## Target density: a search over crystals of space group R-3m

The aim is to find, among 11 crystals of space group R-3m, one with a density of 18.16 g/cm³ ± 0.50 g/cm³. Candidates are calculated one by one with PBE in the unnamed code. Known values of the mean atomic mass for all candidates:

```
candidate	mean atomic mass (u)
Li3ZrN2	23.34
Al2H	18.32
Au	196.97
AlO6	17.57
MnO	35.47
Mg2F3	21.12
Ti2W3	129.45
Cu	63.55
Al3Se2	47.78
VSi	39.51
KP3	33.00
```

In earlier results for crystals of space group R-3m, mean atomic mass and density mostly rise together. We pick candidates with this in mind.

We start with Li3ZrN2, which gives 2.64 g/cm³.

The result falls short of the target. We move to Au, with a higher mean atomic mass of 196.97 u, and get 18.21 g/cm³.

This crystal matches the target. No further candidates are needed.